**Search among crystals of space group P6/mmm that contain germanium for a set bulk modulus**

Using the unnamed code with PBEsol, candidates among 9 crystals of space group P6/mmm that contain germanium are calculated one by one until one has a bulk modulus of 172.9 GPa, within 3.0 GPa.

Earlier calculations give the formation energy of each candidate:

\begin{tabular}{lr}
\hline
candidate & formation energy (eV/atom) \\
\hline
Mn3ZnGe2 & 0.0320 \\
Mn3Ge2Sn & -0.1421 \\
Mn3Ge2Pb & -0.0145 \\
Ge2Sn & 0.1897 \\
Mn3CdGe2 & 0.0757 \\
GaRh3Ge2 & -0.4811 \\
GaIr3Ge2 & -0.1960 \\
GaCo3Ge2 & -0.3082 \\
LaPd2Ge3 & -0.6362 \\
\hline
\end{tabular}

For crystals of space group P6/mmm that contain germanium, earlier results link a higher formation energy with a lower bulk modulus in most cases. Candidates are picked with this in mind.

1. The first calculation, for Mn3CdGe2, gives 108.6 GPa.
2. To bring the value up, GaCo3Ge2 is chosen (formation energy −0.3082 eV/atom, lower). Result: 174.2 GPa.

That matches. Search done after two runs.